This memo tracks a search through 14 crystals that contain aluminium for a minimum direct gap of 3.3 eV, within 0.1 eV. Each candidate is run separately with PBE+D3(BJ) in SIESTA 5.4.2. We already have the formation energy of every candidate from earlier calculations. The table sums it up.

\begin{tabular}{lrr}
\hline
candidate & structure & formation energy (eV/atom) \\
\hline
Al2SeS & R3m & -0.8063 \\
Al4As3P & Pm & -0.4665 \\
AlInP2 & F-43m & -0.3568 \\
Al2SbP & P-4m2 & -0.2766 \\
AlGa3In2N6 & P3m1 & -0.5537 \\
AlIn2P3 & I-4m2 & -0.3008 \\
Al2In3As3P2 & R3m & -0.2796 \\
Al4Se3S & P3m1 & -0.7475 \\
AlAgS2 & P3m1 & -0.8365 \\
Al2Ga2InSb5 & Imm2 & -0.0827 \\
Al3SbAsP & Cm & -0.3200 \\
LaAlO3 & R-3c & -3.4819 \\
AlGa3In2P6 & P3m1 & -0.3244 \\
LuAl2GaO6 & C2/m & -2.8176 \\
\hline
\end{tabular}

The choice is guided by earlier results for crystals that contain aluminium, where a higher formation energy usually came with a smaller minimum direct gap.

For the first candidate, Al4Se3S, the minimum direct gap is 2.2 eV. We fell short, so the next pick has a lower formation energy. That is AlAgS2, with −0.8365 eV/atom, giving 1.9 eV. Against the rule of thumb, AlAgS2 ends up further from the target. Formation energy is only part of the picture, so the search goes on. We fell short, so the next pick has a lower formation energy. That is LuAl2GaO6, with −2.8176 eV/atom, giving 3.3 eV. That matches the target of 3.3 eV, and the search ends with this crystal.